The aim is to find the biaxial strain in the (010) plane that brings the strain normal to the plane of Ni3Cu5 (P2/m) to −0.581 %, within 0.100 %. This is done by a sequence of calculations with EAM in LAMMPS 22 Jul 2025. The settings open to calculation are restricted to -1.5, -0.75, +0.75 and +1.5 %.

At −0.75 %, the first run yields 0.592 %. The value obtained so far is too high. Since a crystal that is stretched in a plane usually gets thinner across it, the next run is made at +0.75 %, which gives −0.539 %. The tolerance is thereby met, and no further runs are needed.